The question is at which biaxial strain in the (100) plane the density of Si3Ge3N8 (Pm) reaches 4.303 g/cm³, within 0.010 g/cm³, and PET-MAD-S 1.6+D3(BJ) calculations in UPET are used to find it. Keep in mind that the available settings are limited to 0, +1, +2 and +3 %.

At 0 %, the first result is 4.377 g/cm³. Because stretching a crystal usually lowers its density, a result that is too high points toward +2 %. Running that setting gives 4.276 g/cm³.

A linear estimate from the last two results points to roughly +1.5 %. Running at +1 %, the nearest setting to that, gives 4.325 g/cm³. The search ends without a match. Between +1 % and +2 %, two adjacent settings, the result passes through 4.303 g/cm³, but neither falls within the tolerance. The nearer of the two is +1 %, giving 4.325 g/cm³, and a linear estimate places the target near +1.4 %.

For reference, here are all the runs described above, in the order I made them:

| strain (%) | density (g/cm³) |
|---|---|
| 0 | 4.377 |
| 2 | 4.276 |
| 1 | 4.325 |